Among 11 sheets that contain niobium, which one reaches an in-plane Young's modulus of 46.11 N/m within 2.00 N/m? PET-OMat-S calculations in UPET 0.3.1 test one candidate at a time.

The table gives the mean nearest-neighbour distance of the candidates, known from earlier calculations.

```
candidate  mean nearest-neighbour distance (Å)
NbSnS4                                    2.52
NbTeS                                     2.60
NbMoS4                                    2.43
NbReS4                                    2.42
NbWTe4                                    2.76
NbFeSe4                                   2.46
NbWSeS3                                   2.46
NbSe2                                     2.63
NbS2                                      2.50
Nb3Se2S4                                  2.52
NbWS4                                     2.44
```

Earlier results for sheets that contain niobium show that those with a larger mean nearest-neighbour distance mostly have a lower in-plane Young's modulus. This guides the choice among the candidates.

Starting with NbS2, the result is 72.76 N/m. Since the value lies above the target, NbTeS is chosen next for its larger mean nearest-neighbour distance of 2.60 Å. It yields 46.74 N/m. The result lies within the tolerance, so this crystal is the one sought. The search took two runs.